Screening crystals that contain niobium for a target formation energy

Using CP2K with PBE, 14 crystals that contain niobium are screened one at a time for a formation energy of −0.70 eV/atom, within 0.09 eV/atom.

For each candidate, the mean nearest-neighbour distance is already known from earlier calculations:

```
candidate           mean nearest-neighbour distance (Å)
KNbS3 (R3m)                                       2.518
Hf2TaNbSi4 (Pmmm)                                 2.653
Lu2TaNbO8 (I-4m2)                                 1.915
Li2TaNbO6 (Amm2)                                  1.904
NbW4 (C2/m)                                       2.742
Hf3NbC4 (Pm-3m)                                   2.300
NbVBC (P3m1)                                      1.984
TiNbSi2 (Immm)                                    2.587
NbIr (Pmma)                                       2.773
Nb3AsP2 (Imm2)                                    2.557
LaNbSn2O6 (P4/mmm)                                2.270
Ta3NbC4 (Pmm2)                                    2.261
Nb3CoPd2Ge3 (Amm2)                                2.517
Ti2NbN2 (R3m)                                     2.130
```

Within crystals that contain niobium, the mean nearest-neighbour distance and the formation energy have tended to rise together: those with a larger mean nearest-neighbour distance mostly have a higher formation energy. This informs the choice.

A first calculation for Ti2NbN2 returns −1.37 eV/atom. Since the result falls short, Hf3NbC4 is chosen for its larger mean nearest-neighbour distance of 2.300 Å. Result: −0.96 eV/atom. That is too low, so a crystal with a larger mean nearest-neighbour distance is next: Nb3CoPd2Ge3, with a mean nearest-neighbour distance of 2.517 Å. It gives −0.38 eV/atom. After three runs, the search ends without a candidate. The guiding rule and the data collected place the required mean nearest-neighbour distance between 2.300 Å and 2.517 Å, and no remaining untried candidate lies there. Closest result: Hf3NbC4, with −0.96 eV/atom.